Selection of crystals that contain sulfur by minimum direct gap

Among 10 crystals that contain sulfur, one with a minimum direct gap of 2.055 eV, within 0.090 eV, was sought. Each candidate was calculated in turn with GLLB-SC in GPAW 26.7.0. All crystal structures came from an earlier relaxation with HSE06.

Known values of mean atomic mass for the candidates are listed below.

```json
[
  {"candidate": "AlCuS2", "structure": "I-42d", "mean atomic mass (u)": 39},
  {"candidate": "CdS", "structure": "wurtzite", "mean atomic mass (u)": 72},
  {"candidate": "Ge2Bi2S5", "structure": "Cm", "mean atomic mass (u)": 80},
  {"candidate": "In2S3", "structure": "R-3c", "mean atomic mass (u)": 65},
  {"candidate": "ZnS", "structure": "P6_3mc", "mean atomic mass (u)": 49},
  {"candidate": "HgPb2SeS2", "structure": "P-3m1", "mean atomic mass (u)": 126},
  {"candidate": "GaCuS2", "structure": "I-42d", "mean atomic mass (u)": 49},
  {"candidate": "SnS2", "structure": "Fd-3m", "mean atomic mass (u)": 61},
  {"candidate": "AlAgS2", "structure": "P3m1", "mean atomic mass (u)": 50},
  {"candidate": "CdZnS2", "structure": "I-42d", "mean atomic mass (u)": 60}
]
```

The choice of the next candidate was guided by earlier results for crystals that contain sulfur: in these, a higher mean atomic mass was mostly found together with a smaller minimum direct gap. The first calculation, for Ge2Bi2S5, gave a minimum direct gap of 1.384 eV. The result was below the target, and the next candidate was chosen with a lower mean atomic mass. This was CdZnS2 (60 u), which gave 2.776 eV. From the last two results, a straight line pointed to a mean atomic mass of about 70 u. The remaining crystal closest to this was CdS, with 72 u. Its result was 2.384 eV. The search ended without a match. Based on the results obtained and the rule that guided the search, the wanted crystal was expected to have a mean atomic mass between 72 u and 80 u, but none of the untried candidates fell in that range. The closest result was that of CdS, at 2.384 eV.